Candidates: 11 crystals of space group Cm. Target volume per atom: 11.061 Å³, within 0.500 Å³. Method: PBEsol in VASP, one candidate at a time.

For every candidate, the mean atomic mass is already known:

```
candidate,mean atomic mass (u)
BaSrHN,59.99
Pt8Si5Ge3,119.93
Hf8C3N3,107.57
HfPt2TeSe5,121.23
In5Sb2As3,104.24
FeRuSb2O6,49.64
Zn4Be2Te2Se3S,66.98
Si5Ge3,44.79
Zr2SiGe3N8,38.61
ScInBN3,35.43
SiGe2C,46.34
```

Earlier results for crystals of space group Cm show a trend. Those with a higher mean atomic mass mostly have a larger volume per atom. This guides the choice.

Hf8C3N3 is calculated first. It gives 13.407 Å³. The value lies above the target. A candidate with a lower mean atomic mass is needed. In5Sb2As3, at 104.24 u, gives 30.701 Å³. In5Sb2As3 breaks the rule of thumb. Its result lies further from the target. So the mean atomic mass is not all that counts. Since the result lies above the target, the next candidate should have a lower mean atomic mass. The crystal ScInBN3, with 35.43 u, gives 11.344 Å³. This is the crystal that was looked for. The search took three runs.